Calculations with PBEsol, performed in Quantum ESPRESSO, are used to locate the biaxial strain in the (001) plane at which NaInO (P4/mmm) has a Fermi velocity of 5.537 ×10⁵ m/s, within 0.007 ×10⁵ m/s. Calculations are available only at the following settings: -0.5, 0, +0.5 and +1 %.

The first run, at −0.5 %, gives 5.590 ×10⁵ m/s.

With the extreme setting of the first run giving too high a result, every remaining candidate lay on a single side of it. Of these, 0 % was tried next, and the calculation returned 5.534 ×10⁵ m/s.

The value is acceptably close to 5.537 ×10⁵ m/s, and no further runs are required.

Between the runs, the value should pass through exactly 5.537 ×10⁵ m/s at approximately −0.027 %.